We have been determining, by calculation with PBE in VASP, which share of P replaced by As gives GaP (zinc blende) a transverse speed of sound of 3.25 km/s to within 0.04 km/s. The calculations could only be carried out at 0, 25, 50, 75 and 100 %, so the answer has to be read from these settings.

At 50 %, the first calculation returned 3.16 km/s. Since the value was below the target and one run alone gave no indication of direction, we tried 0 % next and obtained 3.60 km/s. Since the results at 0 % and 50 % bracket the target, the next run was placed at 25 %, in between, and gave 3.35 km/s. The search ended without a setting that meets the tolerance. The target of 3.25 km/s lies between the results for the neighbouring settings 25 % and 50 %, but neither comes close enough, and the nearer of the two is 50 % with 3.16 km/s. A straight line between the two results reaches the target at about 38 %.